Search over 9 crystals that contain antimony for a Young's modulus of 91 GPa within 5 GPa. Method: PET-OMat-S in UPET, one candidate per run. Volume per atom for each candidate, from earlier calculations:

\begin{tabular}{lrr}
\hline
candidate & structure & volume per atom (Å³) \\
\hline
Al4SbAsP2 & Amm2 & 23.7 \\
Al3GaSbAs2P & Cm & 24.4 \\
CdSnSb2 & I-42d & 36.3 \\
LaNiSb & half-Heusler & 24.2 \\
AlIn4SbAs4 & P1 & 29.5 \\
Al4SbAs2P & Cmmm & 19.3 \\
Ti4CoIr3Sb4 & P-43m & 19.0 \\
Li2NbSbO6 & R-3 & 10.9 \\
NaSc3HgSbAs3 & R3m & 29.1 \\
\hline
\end{tabular}

In earlier results for crystals that contain antimony, volumes per atom and Young's moduli mostly move in opposite directions, a larger volume per atom going with a lower Young's modulus. This guides the choice.

The first run, for AlIn4SbAs4, gives 67 GPa. Too low, hence Al3GaSbAs2P, with volume per atom 24.4 Å³, which is smaller. It gives 92 GPa. So this crystal is the one sought.